We search for the strain along [0001] under uniaxial stress that brings the volume per atom of SiC (R3m) to 10.476 Å³, within 0.007 Å³, using EDIP calculations in LAMMPS. Results can be obtained for -0.75, 0, +0.75 and +1.5 %, but not for intermediate or other settings.

The first run, at -0.75 %, gives 10.331 Å³. The result so far is too low. The search continues on the side indicated by the fact that stretching a crystal usually gives it more volume, with +0.75 % giving 10.425 Å³. Fitting a straight line to the last two runs puts the target near +1.56 %. At +1.5 %, the nearest available setting, the result is 10.472 Å³. This satisfies the target within tolerance, and the search ends.